At which biaxial strain in the (001) plane does the volume per atom of HfTi3O8 (C2/m) reach 11.34 Å³, within 0.02 Å³? This is determined by calculations with PBE in VASP 6.6.1. Calculations can be carried out at 0, +1.2, +2.4 and +3.6 % and at no other settings.

At 0 %, 11.17 Å³ is obtained.

Because stretching a crystal usually gives it more volume, and the value obtained so far is too low, the search was moved to +1.2 %. This run gave 11.28 Å³.

A straight line through the last two runs reaches the target at about +1.9 %. The nearest available setting, +2.4 %, gives 11.38 Å³.

The target of 11.34 Å³ is bracketed by the results for +1.2 % and +2.4 %, and these settings are neighbours, but both results are outside the tolerance. The search therefore ends without a setting. The closest result is 11.38 Å³, obtained with +2.4 %. A straight line between the two results gives about +1.9 %.